Among 10 crystals of space group Pm that contain sulfur, the aim is a maximum zone-centre phonon frequency without LO shift of 304.71 cm⁻¹ within 2.00 cm⁻¹. Candidates are calculated one after another with SevenNet-0+D3(BJ) in SevenNet 0.13.0.

From earlier calculations, the volume per atom of every candidate is already known, as listed below.

| candidate | volume per atom (Å³) |
|---|---|
| Ga3InSe2S2 | 24.60 |
| Zr3HfSe6S2 | 23.60 |
| ZrHfSn2S8 | 21.84 |
| HfPtSe2S2 | 20.39 |
| Ga3In5Se5S3 | 26.72 |
| GaIn3Se2S2 | 26.82 |
| GeSn3Se7S | 24.45 |
| Mo2TeSeS2 | 20.01 |
| HfSn3SeS7 | 22.29 |
| HfSnSe2S2 | 23.04 |

Since earlier results for crystals of space group Pm that contain sulfur show a lower maximum zone-centre phonon frequency without LO shift mostly where the volume per atom is larger, the candidates are chosen with this in mind.

1. First comes Mo2TeSeS2, whose maximum zone-centre phonon frequency without LO shift comes out as 399.82 cm⁻¹.
2. Too high. Moving to a larger volume per atom, the next choice is Ga3In5Se5S3 (26.72 Å³), which yields 295.43 cm⁻¹.
3. For GeSn3Se7S, chosen for its smaller volume per atom of 24.45 Å³ after a result that was too low, the calculation gives 263.87 cm⁻¹.
4. Contrary to the rule of thumb, the result for GeSn3Se7S is further from the target. The volume per atom alone does not settle the matter, and the search proceeds. With the value below the target, ZrHfSn2S8 is tried next for its smaller volume per atom of 21.84 Å³. The result is 323.15 cm⁻¹.
5. The last two results, joined by a straight line, point to a volume per atom of about 22.65 Å³. Taking HfSn3SeS7 (22.29 Å³), the closest remaining, gives 303.50 cm⁻¹.

The target of 304.71 cm⁻¹ is met within the tolerance by this crystal, and no further candidates are needed.